**A search over crystals of space group I-42d for a set band gap**

Exercise: which of 14 crystals of space group I-42d has a band gap of 2.8 eV, within 0.1 eV? The band gap is calculated with LDA in Quantum ESPRESSO, one candidate at a time. Earlier calculations give the volume per atom of each candidate. They are listed below.

| candidate | volume per atom (Å³) |
|---|---|
| Be2TeSe | 18.8 |
| LiBS2 | 14.0 |
| CuGeP2 | 17.9 |
| GaAlN2 | 10.7 |
| SnS2 | 25.1 |
| MgGeN2 | 11.5 |
| CuBSe2 | 16.1 |
| LiPN2 | 9.1 |
| LiInTe2 | 30.9 |
| GaAgTe2 | 29.0 |
| CdGeP2 | 21.6 |
| AlAgTe2 | 29.1 |
| MgSiN2 | 10.4 |
| Mg2TeSe | 28.6 |

To choose, we look at earlier results for crystals of space group I-42d. There, a smaller band gap mostly goes with a larger volume per atom. First we calculate SnS2. This gives 1.4 eV. This is too low. So we pick a crystal with a smaller volume per atom: CuBSe2, with 16.1 Å³. It gives 1.3 eV. For CuBSe2 the value moved the wrong way. The rule of thumb fails here. The volume per atom alone does not decide the result. We continue. We are too low. A crystal with a smaller volume per atom should help. LiPN2 has 9.1 Å³ and gives 3.6 eV. A linear estimate from the last two results gives a volume per atom of about 11.5 Å³. Among the crystals left, MgGeN2 is nearest, at 11.5 Å³. There we get 2.8 eV. This crystal meets the target of 2.8 eV. We stop after four runs.